### Screening crystals of space group Cmc2_1 by minimum direct gap

A minimum direct gap of 5.9 eV is wanted, within 0.2 eV. The candidates are 14 crystals of space group Cmc2_1. Each is calculated in turn, with PBEsol in VASP 6.6.1.

For each candidate, volume per atom has already been calculated. The results are given in the table.

```
candidate  volume per atom (Å³)
Cs2Se3                     36.0
Ag5BiS4                    20.1
Si2N2O                     12.0
La2Ti2O7                   12.4
Li2SnO3                    11.9
Ag5PS4                     19.4
Ag5AsS4                    19.6
Na2Se3                     23.7
Na2GeO3                    13.9
Ag5SbS4                    20.0
ZnCd2Te3                   32.0
Li2PNO2                     9.6
Al3P2N                     16.3
Pb3IF5                     19.7
```

Earlier results are available for crystals of space group Cmc2_1. They show that those with a larger volume per atom mostly have a smaller minimum direct gap, and the candidates are chosen accordingly. The first choice is Ag5AsS4, with a result of 0.7 eV. This is too low. So a crystal with a smaller volume per atom is taken next: Li2PNO2, with 9.6 Å³. It gives 5.8 eV. With this crystal, the search is complete after two runs.